Pressure as a control parameter for the density of FeSb2 (Pnnm)

For FeSb2 (Pnnm), the pressure required to bring the density to 8.69 g/cm³, within 0.04 g/cm³, was established by a series of PBEsol calculations with the unnamed plane-wave code. No runs are possible at settings other than -2, -1, 0, 0.3, 1.5, 3, 5 and 10 GPa.

A value of 8.51 g/cm³ resulted from the initial run at −1 GPa. The value obtained so far was too low. Since pressure raises the density, the search moved to 3 GPa, which gave 8.80 g/cm³. Linear estimation from the last two runs gives approximately 1.48 GPa. The calculation was therefore performed at 1.5 GPa, the nearest setting available, and gave 8.70 g/cm³. This is within the tolerance, and the search was therefore ended.